Searching crystals of space group P-3m1 for a chosen density of states near the Fermi level

Here is our question. Which of 8 crystals of space group P-3m1 has a density of states near the Fermi level of 0.263 states/eV per atom, within 0.010 states/eV per atom? We calculate the density of states near the Fermi level for one candidate at a time, using HISS in the unnamed code.

Earlier calculations give the mean nearest-neighbour distance of each candidate. The table below lists these values.

| candidate | mean nearest-neighbour distance (Å) |
|---|---|
| La3Sb2S | 3.1332 |
| Y3Sb2S | 2.9583 |
| Ti3SbO2 | 2.2446 |
| Sc3Sb2S | 2.7921 |
| Lu3Sb2S | 2.9011 |
| Ti3AsO2 | 2.1974 |
| Ti3PO2 | 2.1915 |
| Ti3NO2 | 2.0926 |

For crystals of space group P-3m1, a larger mean nearest-neighbour distance mostly goes with a lower density of states near the Fermi level. Earlier results show this. It helps us pick the next candidate. Let us begin with Lu3Sb2S. Its density of states near the Fermi level is 0.229 states/eV per atom. The target is higher than this. We move to a crystal with a smaller mean nearest-neighbour distance. That is Sc3Sb2S, at 2.7921 Å. The result is 0.257 states/eV per atom. So this crystal matches the target of 0.263 states/eV per atom. We can stop the search now.